The task is to find, among 13 crystals that contain sodium, the one with a formation energy of -2.654 eV/atom within 0.090 eV/atom. Calculations with PBE in VASP treat the candidates one by one.

Earlier calculations give the mean nearest-neighbour distance of each candidate, as the following table lists.

```
candidate       structure  mean nearest-neighbour distance (Å)
Na6BiSbO8              P2                                2.165
Na2CuGe2O6         P2_1/c                                1.871
Ba3Na2SrLi2H12      P-4m2                                2.144
NaLaBi             I4/mmm                                3.288
Na2MoBr3Cl3           R3m                                2.566
Na3SbSe4            I-43m                                2.739
NaLi4Ag3S4          P-43m                                2.607
Na2HgSI            P4/mmm                                2.895
NaLiTa2O6          P4/mmm                                2.147
NaLi2TlTe3         P4/mmm                                2.989
NaAlSiO4             P6_3                                1.762
NaLiLa2Se4         P4/mmm                                2.930
NaCrO2               R-3m                                2.120
```

Among crystals that contain sodium, a larger mean nearest-neighbour distance mostly goes with a higher formation energy, according to earlier results. The search uses this to choose candidates.

A calculation for NaLi4Ag3S4, the first candidate, gives a formation energy of -0.791 eV/atom. Since the value lies above the target, the search picks NaAlSiO4, whose mean nearest-neighbour distance of 1.762 Å is smaller. It gives -2.731 eV/atom. The crystal therefore fits the target, which ends the search.